Searching among crystals of space group P-3m1 that contain molybdenum for a given electron mean free path at 300 K

Which of 8 crystals of space group P-3m1 that contain molybdenum has an electron mean free path at 300 K of 14.19 nm, within 0.50 nm? To find out, the electron mean free path at 300 K is calculated with PBEsol in the unnamed code for one candidate at a time. Earlier calculations give the Drude plasma energy of each candidate, as listed in the following table.

| candidate | Drude plasma energy (eV) |
|---|---|
| W2Mo | 8.0 |
| VMoC2 | 5.0 |
| TaMoC2 | 5.0 |
| TiMoC2 | 4.0 |
| WMoC2 | 4.2 |
| TaMo2 | 7.7 |
| WMo2 | 8.2 |
| Ti2Mo | 4.8 |

Among crystals of space group P-3m1 that contain molybdenum, a higher Drude plasma energy has mostly gone together with a longer electron mean free path at 300 K in earlier results, and the search makes use of this.

1. Calculated first, WMoC2 has an electron mean free path at 300 K of 6.52 nm.
2. This is too low, so a crystal with a higher Drude plasma energy comes next: VMoC2, with 5.0 eV. It gives 2.41 nm.
3. Contrary to the rule of thumb, VMoC2 lies further from the target than the previous candidate. The Drude plasma energy alone does not decide the outcome, and the search goes on. Being too low, the value points to a higher Drude plasma energy. Accordingly, WMo2 (8.2 eV) is calculated next, giving 13.85 nm.

That matches the target of 14.19 nm within the tolerance, so this is the crystal that was looked for.